## The ionisation energy of films that contain cadmium and the choice of one crystal to match a target

We searched among 13 films that contain cadmium for one with an ionisation energy of 5.30 eV, within 0.03 eV, calculating the ionisation energy of one candidate at a time with PBEsol in VASP. The table below lists the band gap of each candidate, taken from earlier calculations.

<table>
<tr><th>candidate</th><th>crystal structure</th><th>film</th><th>band gap (eV)</th></tr>
<tr><td>Cs2MgCdBr6(10-10)</td><td>P-3m1</td><td>19.7 Å</td><td>3.31</td></tr>
<tr><td>Cd2TeSe(11-20)</td><td>P3m1</td><td>8.9 Å</td><td>1.52</td></tr>
<tr><td>ZnCdTeSe(11-20)</td><td>R3m</td><td>6.5 Å</td><td>1.54</td></tr>
<tr><td>Zn4CdSe5(11-20)</td><td>R3m</td><td>8.1 Å</td><td>1.73</td></tr>
<tr><td>CdSb(001)</td><td>Pbca</td><td>4.3 Å</td><td>0.93</td></tr>
<tr><td>La2CdSnO6(001)</td><td>P2_1/c</td><td>6.0 Å</td><td>2.16</td></tr>
<tr><td>Cd4TeSeS2(010)</td><td>Cm</td><td>4.3 Å</td><td>2.28</td></tr>
<tr><td>Na2CdSnSe4(010)</td><td>C2/m</td><td>8.0 Å</td><td>1.51</td></tr>
<tr><td>Cd5Se2S3(010)</td><td>Cm</td><td>6.3 Å</td><td>1.63</td></tr>
<tr><td>MgCdTeS(11-20)</td><td>R3m</td><td>4.3 Å</td><td>2.55</td></tr>
<tr><td>CdHgTeS(11-20)</td><td>–</td><td>9 Å, S at the surface</td><td>0.56</td></tr>
<tr><td>Cd5SeS4(11-20)</td><td>R3m</td><td>8.3 Å</td><td>1.59</td></tr>
<tr><td>ZnCdSe2(11-20)</td><td>P3m1</td><td>6.2 Å</td><td>1.94</td></tr>
</table>

Among films that contain cadmium, earlier results showed that the ionisation energy was mostly higher where the band gap was larger. The search followed this trend.

We began with MgCdTeS(11-20) and obtained 6.03 eV. The last value exceeded the target, so Na2CdSnSe4(010), with its smaller band gap of 1.51 eV, was calculated next, giving 5.43 eV. Since the last result was too high, a candidate with a smaller band gap was taken. For CdSb(001) (0.93 eV), 4.45 eV was obtained. The search was closed after three runs. Based on what had been computed and on the rule that steered the choice of candidates, a band gap between 0.93 eV and 1.51 eV was expected for the wanted crystal. No untried candidate fell between those bounds. The result nearest to the goal was 5.43 eV, obtained for Na2CdSnSe4(010).